## Search for a target minimum direct gap among crystals of space group Cm

We looked for a minimum direct gap of 0.53 eV, within 0.04 eV, among 9 crystals of space group Cm. One candidate at a time was calculated with r2SCAN+D3(BJ) in GPAW. The table below lists the formation energy of each candidate, taken from earlier calculations.

| candidate | formation energy (eV/atom) |
|---|---|
| WMoSe3S | -0.781 |
| W4Se7S | -0.674 |
| W3Se2S4 | -0.879 |
| In5BiSe9 | -0.637 |
| In5BiS9 | -0.773 |
| Bi3SbTe4S2 | -0.286 |
| WMo3Se2S6 | -0.976 |
| WMo2Se6 | -0.717 |
| In5BiTe9 | -0.359 |

For crystals of space group Cm, earlier results indicate that the minimum direct gap is mostly smaller where the formation energy is higher. The choice of candidates follows this trend.

1. For the first candidate, In5BiSe9, the minimum direct gap came out as 1.42 eV.
2. Since the value was above the target, we chose a crystal with a higher formation energy. The choice was Bi3SbTe4S2, at -0.286 eV/atom, which gave 0.55 eV.

It is therefore the crystal that was looked for. The search required two runs.